We search 10 crystals of three elements for a shear modulus of 45.27 GPa, within 1.00 GPa. Candidates are calculated one by one with PBE+D3(BJ) in GPAW 26.7.0. Earlier calculations give the volume per atom of each candidate:

| candidate | structure | volume per atom (Å³) |
|---|---|---|
| CaCdI4 | C2/m | 37.50 |
| GaCuS2 | P4/mmm | 15.52 |
| In2SeS | P6_3mc | 27.66 |
| Mo4TeSe7 | Pm | 20.23 |
| HfTiS4 | P-3m1 | 19.91 |
| HfSnS4 | P-3m1 | 22.05 |
| NaAgSe | P4/nmm | 20.87 |
| TaReS4 | Pm | 17.58 |
| HfMoS4 | P-6m2 | 19.24 |
| Al3As2P | P3m1 | 21.95 |

A guide for crystals of three elements: when the volume per atom is larger, the shear modulus is mostly lower. Earlier results show this.

We start with HfMoS4, which gives 26.30 GPa. Since the value is too low, the next candidate has a smaller volume per atom. That is GaCuS2, with 15.52 Å³. Its result is 50.46 GPa. A straight line through the last two results puts the target at a volume per atom of about 16.32 Å³. The closest remaining candidate is TaReS4, at 17.58 Å³. It gives 45.15 GPa. This is the crystal we looked for.